Question: which of 12 films with (100) faces reaches an ionisation energy of 4.4 eV, within 0.1 eV? I answer it one calculation at a time, with PBEsol in VASP 6.6.1. The mean nearest-neighbour distance of every candidate is already known from earlier calculations. I list them here.

| candidate | crystal structure | film | mean nearest-neighbour distance (Å) |
|---|---|---|---|
| TaNO(100) | C2/m | 12.4 Å | 1.928 |
| AlGa4P5(100) | I-4m2 | 7.7 Å | 2.331 |
| HfTiO4(100) | P-42_1m | 7.1 Å | 1.904 |
| BaSrHfTiO6(100) | I-4 | 5.7 Å | 2.015 |
| Mg4HgTe5(100) | I-4 | 15.3 Å | 2.732 |
| Sr2LiReO6(100) | I4/m | 5.5 Å | 1.888 |
| Ag2GeS3(100) | Cmc2_1 | 17.5 Å | 2.295 |
| GeTe(100) | rock salt | 17.9 Å | 2.790 |
| MgSiO3(100) | – | 12 Å, O at the surface | 1.711 |
| In3As2P(100) | I-4m2 | 6.4 Å | 2.587 |
| Ga3AsP2(100) | I-4m2 | 7.8 Å | 2.351 |
| Tl2FeGeTe4(100) | I-42m | 8.2 Å | 2.783 |

Among films with (100) faces, a larger mean nearest-neighbour distance has mostly gone with a lower ionisation energy in earlier results. This guides my choice.

I start with Ag2GeS3(100). Its ionisation energy comes out at 5.6 eV.

The result is above the target, so the next pick has a larger mean nearest-neighbour distance. That is Mg4HgTe5(100), with 2.732 Å, and it gives 5.6 eV.

Too high. Moving to a larger mean nearest-neighbour distance, the next choice is GeTe(100) (2.790 Å), which yields 4.4 eV.

This crystal fits, which ends the search.